Problem: at which biaxial strain in the (001) plane does the volume per atom of Sr2AlPd2 (Fdd2) reach 24.48 Å³, within 0.04 Å³? We answer this with r2SCAN calculations in VASP 6.6.1. Calculations are available only at the following settings: -1, 0, +1 and +2 %.

The first run, at 0 %, gives 24.73 Å³.

Physics tells us that stretching a crystal usually gives it more volume. With the current value too high, the search moves to -1 %, which gives 24.46 Å³. We have reached the target of 24.48 Å³ within the tolerance, so we stop.